The target is an effective electron mass of 0.36 mₑ, within 0.02 mₑ. The candidates are 9 crystals of space group P-3m1. One candidate at a time is calculated with PBEsol in VASP 6.6.1. Earlier calculations provide the band gap for all candidates. The table gives them.

| candidate | band gap (eV) |
|---|---|
| SrAg2Te2 | 0.8 |
| Cs2NaF3 | 5.5 |
| Pb3Te2S | 0.5 |
| Cs2ScCuCl6 | 1.7 |
| YScGa2O6 | 2.7 |
| Ca3HfTi2O9 | 2.3 |
| Rb2PdC2 | 1.5 |
| CaMg2As2 | 1.1 |
| Rb2BaMgP2O8 | 5.2 |

For crystals of space group P-3m1, the band gap and the effective electron mass tend to rise together. A larger band gap usually means a larger effective electron mass. The search uses this pattern.

First, Rb2PdC2 is calculated. It gives 0.42 mₑ. This is above the target. The next candidate should have a smaller band gap. The choice is CaMg2As2 (1.1 eV), which gives 0.36 mₑ. With this result the search is complete after two runs. This crystal is the answer.